## A crystal with a set surface energy, sought among films with (10-10) faces

The 14 candidates are films with (10-10) faces, and the aim is a surface energy of 0.75 J/m² within 0.09 J/m². Calculations use PET-OMAD-S+D3(BJ) in UPET, one candidate per run.

The candidates and their mean nearest-neighbour distance, taken from earlier calculations:

```
candidate          crystal structure    film  mean nearest-neighbour distance (Å)
AlP(10-10)                  wurtzite   6.6 Å                                2.293
SrNiO3(10-10)                 P6_3mc  18.5 Å                                2.003
GaAlN2(10-10)                   R-3m   5.1 Å                                1.824
AlGa5N6(10-10)                  P31m   4.8 Å                                1.858
Al6SbAs3P2(10-10)               P31m  18.1 Å                                2.392
GaAs(10-10)                 wurtzite   3.4 Å                                2.405
Mg2ZnO3(10-10)                 P-3m1  10.4 Å                                1.987
InCuO2(10-10)                   R-3m   4.8 Å                                1.868
CdS(10-10)                  wurtzite  14.3 Å                                2.466
ZnO(10-10)                  wurtzite  11.2 Å                                1.911
AlInO3(10-10)               P6_3/mmc  11.3 Å                                1.907
AlN(10-10)                  wurtzite   8.1 Å                                1.820
ScGaN2(10-10)                   R-3m   4.5 Å                                1.924
ZnS(10-10)                  wurtzite  13.1 Å                                2.263
```

Previous results for films with (10-10) faces indicate that a larger mean nearest-neighbour distance mostly comes with a lower surface energy. Candidates were chosen with this in mind.

The search starts with AlP(10-10), for which a surface energy of 1.15 J/m² is obtained.

Since the last value exceeds the target, a candidate with a larger mean nearest-neighbour distance is chosen. Al6SbAs3P2(10-10) (2.392 Å) gives 1.08 J/m².

Above target, so the next candidate has a larger mean nearest-neighbour distance: CdS(10-10) at 2.466 Å, giving 0.61 J/m².

A linear estimate from the last two results places the target near a mean nearest-neighbour distance of 2.444 Å. The closest remaining candidate, GaAs(10-10) at 2.405 Å, gives 0.75 J/m².

This crystal is the one sought, and the search ends.